Selecting from crystals that contain nitrogen by band gap

Which of 11 crystals that contain nitrogen has a band gap of 3.606 eV, within 0.100 eV? The band gap is calculated with LDA in CP2K 2026.2, one candidate at a time.

For each candidate, the volume per atom from earlier calculations is as follows.

| candidate | volume per atom (Å³) |
|---|---|
| Y2In5N7 (R-3m) | 12.810 |
| AlB3N4 (P-43m) | 6.789 |
| ScAl3N4 (P3m1) | 11.040 |
| GaBPN (P3m1) | 12.856 |
| Sc2AlN3 (Immm) | 10.032 |
| GeSn2N4 (I-42d) | 13.009 |
| La3Ti2N3O4 (I-4m2) | 12.838 |
| Ga2InSbN2 (P3m1) | 17.431 |
| Al3AsPN (P3m1) | 17.134 |
| Co2IN (P3m1) | 14.253 |
| SiGeN2 (I-42d) | 11.729 |

Among crystals that contain nitrogen, a larger volume per atom has mostly gone with a smaller band gap in earlier results, and the choice follows this.

First: Sc2AlN3, with a band gap of 0.309 eV. Too low, so next is AlB3N4, with its smaller volume per atom (6.789 Å³). It comes out at 3.573 eV. This crystal is the one looked for, found after two runs.